We looked for an effective electron mass of 0.65 mₑ, within 0.02 mₑ, among 9 crystals that contain calcium. One candidate at a time was calculated with LDA in Quantum ESPRESSO. For each candidate, the minimum direct gap has been calculated previously. The values are collected below.

```
candidate           minimum direct gap (eV)
Ca4P2O (I4/mmm)                         1.3
Sr3CaO8 (R-3)                           3.0
CaTiO3 (P4mm)                           2.9
SrCaTi2O6 (P4/mmm)                      2.0
Ca2RuH6 (Fm-3m)                         2.4
CaZnSeS (P3m1)                          1.8
SrCaHf2O6 (Imm2)                        4.2
CaCd2P2 (P-3m1)                         0.9
CaTiO3 (Pnma)                           2.4
```

In earlier results for crystals that contain calcium, crystals whose minimum direct gap is larger mostly have a larger effective electron mass. We rely on this trend when selecting candidates.

1. For the first candidate, SrCaTi2O6, the effective electron mass came out as 0.51 mₑ.
2. To raise the result, the next candidate needed a larger minimum direct gap. Ca2RuH6, with 2.4 eV, gave 0.64 mₑ.

It is therefore the crystal that was looked for. The search required two runs.